Which of the crystals that contain cadmium has the wanted transverse speed of sound

Among 9 crystals that contain cadmium, which one has a transverse speed of sound of 1.605 km/s (within 0.030 km/s)? We compute candidates singly with PET-MAD-S 1.6+D3(BJ) in UPET 0.3.1.

Earlier calculations give the volume per atom of each candidate, as the following table lists.

| candidate | structure | volume per atom (Å³) |
|---|---|---|
| Cs3Cd2PbF9 | P-3m1 | 19.0 |
| Zn2Cd4Te3S3 | C2 | 27.3 |
| Zn2Cd2SeS3 | Pmm2 | 22.7 |
| ZnCd2Te3 | Cmc2_1 | 32.2 |
| Cd4Te3Se | P-43m | 33.0 |
| Cd3Hg2SeS4 | I-4m2 | 26.0 |
| CdSiAs2 | I-42d | 23.6 |
| MgCdHgTe3 | C222 | 34.1 |
| MgCd7Te2Se2S4 | Pm | 27.7 |

Among crystals that contain cadmium, a larger volume per atom mostly goes with a lower transverse speed of sound, according to earlier results. This guides our choice of candidates.

1. A first calculation for CdSiAs2 yields 2.587 km/s.
2. Too high, so we turn to a larger volume per atom and pick MgCdHgTe3 (34.1 Å³). The result is 1.384 km/s.
3. A straight line through the last two results places the target at a volume per atom of about 32.2 Å³. Among the remaining candidates, ZnCd2Te3 comes nearest, with 32.2 Å³, and gives 1.618 km/s.

The result satisfies the target 1.605 km/s, so the search ends here. It takes three runs.